Among 11 crystals that contain nitrogen, we look for one with an elastic constant C44 of 88.00 GPa, within 5.00 GPa. We calculate candidates one by one with PET-OMat-S in UPET.

From earlier calculations, each candidate has the following formation energy:

| candidate | structure | formation energy (eV/atom) |
|---|---|---|
| AlSbAsN | P3m1 | 0.045 |
| GeSn5N8 | I-4 | 0.241 |
| HfTi3C3N | R3m | −1.136 |
| Zr2TaNbN4 | P-6m2 | −1.428 |
| CaCN2 | R-3m | −0.980 |
| Ti2CrN3 | P-3m1 | −1.335 |
| AlB4P4N | R3m | −0.564 |
| Ga2AsN | P-4m2 | −0.162 |
| TaNbW2CN3 | P4mm | −0.448 |
| AlGa4B3As4N4 | P3m1 | −0.201 |
| Y3Sc3InN7 | R3m | −1.534 |

The choice follows a trend seen in earlier results for crystals that contain nitrogen. Those with a higher formation energy mostly have a lower elastic constant C44. The first candidate is HfTi3C3N. It gives 175.34 GPa. Since the value lies above the target, we move to a higher formation energy and take AlSbAsN, at 0.045 eV/atom. It yields 9.43 GPa. Linear estimate: a formation energy of about −0.514 eV/atom. Among the remaining crystals, AlB4P4N (−0.564 eV/atom) comes nearest, and its result is 113.76 GPa. A straight line through the last two results puts the target at a formation energy of about −0.414 eV/atom. Of the candidates left, TaNbW2CN3 comes nearest (−0.448 eV/atom), and it gives 38.79 GPa. With a target of 88.00 GPa, the results and the search rule bound the formation energy below by −0.564 eV/atom and above by −0.448 eV/atom. No untried candidate lies within these bounds, so the search stops after four runs without a result. The closest result is that of AlB4P4N, 113.76 GPa.